Among 10 crystals of three elements, I look for a mean nearest-neighbour distance of 2.5766 Å within 0.0300 Å. Each candidate is calculated in turn with r2SCAN in VASP 6.6.1. For guidance, the table below gives the known mean atomic mass of each candidate.

| candidate | mean atomic mass (u) |
|---|---|
| AlB2As3 (Imm2) | 45.56 |
| NaNbO3 (cubic perovskite) | 32.78 |
| TiTa2Si6 (C222) | 64.25 |
| Al2CuAg (Pmm2) | 56.34 |
| Ni6PtSn (P4/mmm) | 83.24 |
| RbZnBi (P4/nmm) | 119.94 |
| Ge5SnN8 (R-3m) | 42.42 |
| Ta2CN (C2/m) | 96.98 |
| AlB2Sb3 (Imm2) | 68.98 |
| YAgSn (P6_3mc) | 105.16 |

Among crystals of three elements, a higher mean atomic mass has mostly gone with a larger mean nearest-neighbour distance in earlier results, and I rely on this to choose among the candidates.

A first calculation for NaNbO3 yields 2.1366 Å.

The result falls short of the target. I therefore choose AlB2Sb3, whose mean atomic mass is higher at 68.98 u, and obtain 2.3488 Å.

A straight line through the last two results puts the target at a mean atomic mass of about 107.84 u. Of the remaining candidates, YAgSn (105.16 u) comes closest and gives 2.8880 Å.

The last two results, joined by a straight line, place the target at a mean atomic mass of roughly 84.27 u. I take Ni6PtSn, whose mean atomic mass of 83.24 u is closest, and obtain 2.5599 Å.

This crystal matches the target of 2.5766 Å within the tolerance, so it is the one I was looking for. The search took four runs.